Among 12 carbon-doped crystals, we want the one whose change in volume per atom lies within 0.200 % of −3.418 %. We calculate the change in volume per atom for one candidate at a time with PBE, using GPAW. The table below lists the distance to the site's neighbours of each candidate, taken from earlier calculations.

| candidate | crystal structure | defect | mean distance to neighbours (Å) |
|---|---|---|---|
| Si | diamond | C-doped, cell of 54 atoms | 2.05 |
| Si3Ge | Imm2 | C-doped, cell of 32 atoms | 2.06 |
| ZnGeN2 | R3m | C-doped, cell of 28 atoms | 1.99 |
| NbH2 | fluorite | C-doped, cell of 24 atoms | 1.99 |
| SiGe3 | P3m1 | C-doped, cell of 32 atoms | 2.16 |
| Hf2Si2SeS | P4mm | C-doped, cell of 24 atoms | 2.35 |
| Al4AsP3 | P-4m2 | C-doped, +1.5% biaxial strain in the (001) plane, cell of 32 atoms | 2.04 |
| Al5AsP4 | R3m | C-doped, cell of 30 atoms | 2.02 |
| Si2Ge3Sn | Imm2 | C-doped, +2.4% biaxial strain in the (001) plane, cell of 30 atoms | 2.16 |
| Si5GeN8 | I-4 | C-doped, cell of 28 atoms | 1.85 |
| Al3Ga2InAs6 | Cm | C-doped, cell of 24 atoms | 2.12 |
| SiGe | P3m1 | C-doped, cell of 54 atoms | 2.08 |

Earlier results for carbon-doped crystals show that those with a larger distance to the site's neighbours mostly have a smaller change in volume per atom. We use this to guide the choice of the next candidate.

Run 1: C-doped Si3Ge, giving −4.187 %. The result falls short, so we pick C-doped Al5AsP4, with a smaller distance to the site's neighbours of 2.02 Å. Its result is −3.541 %. That meets the requirement, and this crystal is the one the search was after. The search took two runs.